### Search among crystals of space group Pnma for a target transverse speed of sound

A crystal with a transverse speed of sound of 3.28 km/s, to within 0.10 km/s, is to be found among 15 crystals of space group Pnma. Each candidate is calculated in turn with MACE-MPA-0 in MACE. For all candidates, the mean atomic mass is known beforehand. The values are listed below.

```
candidate  mean atomic mass (u)
TlAgTe                    146.6
Ba2CdO3                    72.5
Y2ZrO5                     43.6
Co2PdB                     58.8
TlAgS                     114.8
CuPSe                      57.8
BaH2                       46.4
CsBaBr3                   102.0
TlSbS3                     84.5
CaSO3                      24.0
PtSi                      111.6
MnAsS                      54.0
LiMgP                      20.7
Y2O3                       45.2
Ga2SiO5                    30.9
```

The choice was guided by earlier results for crystals of space group Pnma, in which the transverse speed of sound is mostly lower where the mean atomic mass is higher. CuPSe is calculated first. A transverse speed of sound of 1.93 km/s is obtained. With the result too low, LiMgP is taken next, as its mean atomic mass of 20.7 u is lower. It gives 3.94 km/s. A straight line through the last two results puts the target at a mean atomic mass of about 32.9 u. Of the remaining candidates, Ga2SiO5 comes closest (30.9 u), and it gives 3.71 km/s. A straight line through the last two results puts the target at a mean atomic mass of about 50.0 u. Of the remaining candidates, BaH2 comes closest with 46.4 u, and it gives 2.00 km/s. The straight line through the two latest results indicates a mean atomic mass of about 34.8 u. Among those left, Y2ZrO5, at 43.6 u, is nearest. It yields 3.33 km/s. The target of 3.28 km/s is matched within the tolerance by this crystal, and the search was closed after five runs.